Calculations with HSE06 in the unnamed plane-wave code determine at which strain along [001] under uniaxial stress the transverse strain of PtMo (Pmma) reaches −0.216 %, to within 0.020 %. Only the settings -1, -0.5, +0.5 and +1 % can be computed.

A first calculation at −1 % returns 0.237 %.

The value so far is too high. Since a crystal that is stretched in one direction usually shrinks across it, the next run uses −0.5 %, which gives 0.117 %.

A straight line through the two latest results meets the target near +0.89 %, so the next run uses +1 % and gives −0.224 %.

This matches the target within the tolerance. The search ends here, after three runs.

All runs described above are listed below in the order they were made.

| strain (%) | transverse strain (%) |
|---|---|
| −1 | 0.237 |
| −0.5 | 0.117 |
| 1 | −0.224 |